The study searches 13 crystals that contain manganese for one with a Fermi velocity of 3.18 ×10⁵ m/s, within 0.20 ×10⁵ m/s. We compute the Fermi velocity for one candidate after another, using PBEsol in CP2K. Each candidate comes with a known mean atomic mass, listed below.

<table>
<tr><th>candidate</th><th>mean atomic mass (u)</th></tr>
<tr><td>Ti3Mn (Cu3Au type)</td><td>50</td></tr>
<tr><td>Mn2CoPt (P4/mmm)</td><td>91</td></tr>
<tr><td>Mn2SeS (P3m1)</td><td>55</td></tr>
<tr><td>Mn3Ga (I4/mmm)</td><td>59</td></tr>
<tr><td>MnAu (CsCl type)</td><td>126</td></tr>
<tr><td>Mn3Al (I4/mmm)</td><td>48</td></tr>
<tr><td>MnNi3 (Cu3Au type)</td><td>58</td></tr>
<tr><td>MnNiPtGe (F-43m)</td><td>95</td></tr>
<tr><td>MnPdSb (half-Heusler)</td><td>94</td></tr>
<tr><td>MnBi (NiAs type)</td><td>132</td></tr>
<tr><td>VMnAs2 (P-3m1)</td><td>64</td></tr>
<tr><td>MnPd (CsCl type)</td><td>81</td></tr>
<tr><td>Mn2IrGe (F-43m)</td><td>94</td></tr>
</table>

The choice follows a trend in earlier results for crystals that contain manganese: a higher mean atomic mass usually comes with a higher Fermi velocity.

1. For Mn2CoPt, the first candidate, we obtain a Fermi velocity of 3.65 ×10⁵ m/s.
2. Since the value lies above the target, we choose a lower mean atomic mass and calculate MnPd (81 u), which gives 6.51 ×10⁵ m/s.
3. Against expectation from the mean atomic mass, the value for MnPd lies further from the target. We carry on with the search. Since the value lies above the target, we choose a lower mean atomic mass and calculate Mn3Al (48 u), which gives 2.73 ×10⁵ m/s.
4. A linear estimate from the last two results suggests a mean atomic mass of about 52 u. Among those left, Ti3Mn is closest with 50 u. Its result is 2.75 ×10⁵ m/s.
5. The result falls short of the target. We therefore pick Mn2SeS, whose mean atomic mass is higher at 55 u, and obtain 1.54 ×10⁵ m/s.
6. Mn2SeS breaks the rule of thumb, since its result moves away from the target. Other factors besides the mean atomic mass matter, so the search continues. Since the value lies below the target, we choose a higher mean atomic mass and calculate Mn3Ga (59 u), which gives 3.04 ×10⁵ m/s.

This crystal meets 3.18 ×10⁵ m/s, and the search concludes.